Among 10 crystals of space group I4mm, which one has a formation energy of −0.577 eV/atom, within 0.020 eV/atom? We calculate the formation energy one candidate at a time with optB88-vdW in CP2K 2026.2. To start with, this is the mean nearest-neighbour distance of each candidate from earlier calculations:

```
candidate	mean nearest-neighbour distance (Å)
HfTi3Ge2	2.6938
LaBC	1.8016
ZrTi3Ge2	2.7082
Ti3TaGe2	2.6395
Hg5Te2SeS2	2.8212
Pb5Te2SeS2	2.9554
Cs2SnBr5Cl	2.9001
Sn5Te2SeS2	2.8544
Ti3NbGe2	2.6524
Ge5Te2SeS2	2.6187
```

We lean on earlier results for crystals of space group I4mm here, which show that those with a larger mean nearest-neighbour distance mostly have a lower formation energy. Beginning with Cs2SnBr5Cl, we get a formation energy of −1.651 eV/atom. We're below the target, so we pick Ge5Te2SeS2, whose mean nearest-neighbour distance of 2.6187 Å is smaller. That gives −0.241 eV/atom. A straight line through the last two results puts the target at a mean nearest-neighbour distance of about 2.6858 Å. Among the candidates left, HfTi3Ge2 comes nearest with 2.6938 Å, and it gives −0.577 eV/atom. This is the one we wanted, and the search ends after three runs.